Solution: choosing one of the crystals of space group I-42d by its maximum zone-centre phonon frequency without LO shift

Question: which of these 14 crystals of space group I-42d reaches a maximum zone-centre phonon frequency without LO shift of 233.5 cm⁻¹, within 20.0 cm⁻¹? I answer it by calculating candidates one by one with PBE in VASP.

Here is the bulk modulus of each candidate as known from earlier calculations.

| candidate | bulk modulus (GPa) |
|---|---|
| LiInTe2 | 23.6 |
| Si2PbN4 | 169.6 |
| GeSe2 | 15.0 |
| In2AsP | 53.6 |
| ZnGeAs2 | 59.3 |
| LiInS2 | 37.1 |
| SiSe2 | 19.4 |
| BeSiAs2 | 76.7 |
| ZnBeS2 | 80.3 |
| MgSnN2 | 120.6 |
| SiS2 | 24.7 |
| MgZnO2 | 122.1 |
| LiBS2 | 70.5 |
| HfSe2 | 7.0 |

Among crystals of space group I-42d, a higher bulk modulus has mostly gone with a higher maximum zone-centre phonon frequency without LO shift in earlier results, and this guides my choice.

1. My first choice is ZnGeAs2, which gives 256.4 cm⁻¹.
2. To bring the value down I need a lower bulk modulus, so I calculate In2AsP (53.6 GPa) and find 301.0 cm⁻¹.
3. The value for In2AsP moved the wrong way. The bulk modulus is clearly not the only thing that counts, and I continue. To bring the value down I need a lower bulk modulus, so I calculate LiInS2 (37.1 GPa) and find 357.8 cm⁻¹.
4. This is against the rule of thumb: LiInS2 lies further from the target. Other factors besides the bulk modulus matter, so I keep searching. To bring the value down I need a lower bulk modulus, so I calculate HfSe2 (7.0 GPa) and find 237.3 cm⁻¹.

The result is within the tolerance, so this is the crystal I wanted.